Which of these 14 crystals that contain lithium has a minimum direct gap of 4.23 eV, within 0.30 eV? Each candidate is calculated in turn, with HSE06@PBE in GPAW. The crystal structures were relaxed beforehand with a different method, PBE.

The mean atomic mass of each candidate is already known:

| candidate | structure | mean atomic mass (u) |
|---|---|---|
| Li3Sb | P6_3/mmc | 35.65 |
| Li3SbTe4 | I-42m | 81.62 |
| Li2ZnSnS4 | I-4 | 40.78 |
| Li2ZrN2 | P-3m1 | 26.62 |
| Li16Ta2N8O | R-3 | 22.26 |
| BaLi2MgP2O8 | P-3 | 26.10 |
| Li4H3ClO3 | P2_1/m | 10.38 |
| CaLiF3 | Cmcm | 20.80 |
| Li8HfO6 | R-3 | 22.00 |
| Li2AgSb | Cmcm | 60.88 |
| CaLiF3 | cubic perovskite | 20.80 |
| Li2MoSnO6 | R3 | 32.45 |
| LiH | rock salt | 3.97 |
| Na3Li3P2 | P3m1 | 18.97 |

Among crystals that contain lithium, earlier results link the two properties. When the mean atomic mass is higher, the minimum direct gap is mostly smaller. The choice follows this. For BaLi2MgP2O8, the first candidate, the calculation gives 7.58 eV. Since the result is too high, the next candidate has a higher mean atomic mass. This is Li2AgSb, with 60.88 u. Its result: 0.58 eV. By a linear estimate the target lies at a mean atomic mass near 42.74 u. Among those left, Li2ZnSnS4 is closest (40.78 u). Its result: 3.15 eV. The last two results define a straight line. It meets the target near a mean atomic mass of 32.33 u. Closest left: Li2MoSnO6, at 32.45 u, giving 4.03 eV. That is close enough to 4.23 eV. This crystal is the answer.